The strain along [010] under uniaxial stress at which the density of FeCoNiPd (Pmmm) reaches 9.883 g/cm³, within 0.006 g/cm³, is determined from calculations with PBEsol in Quantum ESPRESSO 7.5. Runs are possible at -3, -1.5, 0, +1.5 and +3 % only, and no other settings were considered.

Starting at 0 %, the calculation yields 9.842 g/cm³. Because stretching a crystal usually lowers its density, and the current value is too low, the search was moved to -3 %. There, 9.899 g/cm³ was obtained. The straight line through the two latest values crosses the target at roughly -2.2 %. Accordingly, -1.5 % is chosen as the nearest available setting, and 9.870 g/cm³ is obtained. Neither -3 % nor -1.5 % gives a result within the tolerance of the target, although these neighbouring settings bracket 9.883 g/cm³. The closest result is that of -1.5 %, 9.870 g/cm³. By linear interpolation, the target would be reached at about -2.2 %.